We look among 10 crystals that contain tantalum for one with a formation energy of -0.84 eV/atom, to within 0.03 eV/atom. Each candidate is calculated separately with r2SCAN+D3(BJ) in GPAW.

Previous calculations provide the mean nearest-neighbour distance for every candidate:

```
candidate          mean nearest-neighbour distance (Å)
YTaSe4 (P-6m2)                                    2.72
TaNbSeS3 (P3m1)                                   2.49
TaMoTe2Se2 (P3m1)                                 2.63
TaPt2Te6 (C2/m)                                   2.71
TaBiP2Cl2 (P-6m2)                                 2.72
TaMoSe4 (Cm)                                      2.55
TaAlSe4 (P-6m2)                                   2.58
TiTaSnS6 (R3)                                     2.43
TaNbW2Se4S4 (Pm)                                  2.46
TaSnSe4 (P-3m1)                                   2.65
```

In earlier results for crystals that contain tantalum, candidates with a larger mean nearest-neighbour distance mostly showed a higher formation energy. That trend guides the selection here. Run 1: TaNbSeS3, giving -1.21 eV/atom. To bring the value up toward the target, we try a larger mean nearest-neighbour distance. TaAlSe4, at 2.58 Å, gives -0.66 eV/atom. According to a straight line through the two most recent results, the target corresponds to a mean nearest-neighbour distance of about 2.55 Å. The candidate closest to this value is TaMoSe4, with 2.55 Å, and it produces -0.84 eV/atom. This is close enough to the target, and the search among the candidates ends here after three runs.